For TiTaC2 (R-3m), the strain along [1-100] under uniaxial stress is varied until the calculated volume per atom equals 10.81 Å³ within 0.01 Å³. All runs use PBE in VASP. Calculations are available only at the settings -2.4, -1.2, 0, +1.2 and +2.4 %.

Starting at -1.2 %, the calculation produces 10.66 Å³. The value so far is too low. Since stretching a crystal usually gives it more volume, the next run used 0 %, which gave 10.73 Å³. A linear estimate from the last two results places the target near +1.4 %. The closest setting that can be used is +1.2 %, and it yields 10.81 Å³. The result falls within the tolerance, which ends the search after three runs.

The table below lists all runs described above, in the order in which they were carried out.

```
strain (%),volume per atom (Å³)
-1.2,10.66
0,10.73
1.2,10.81
```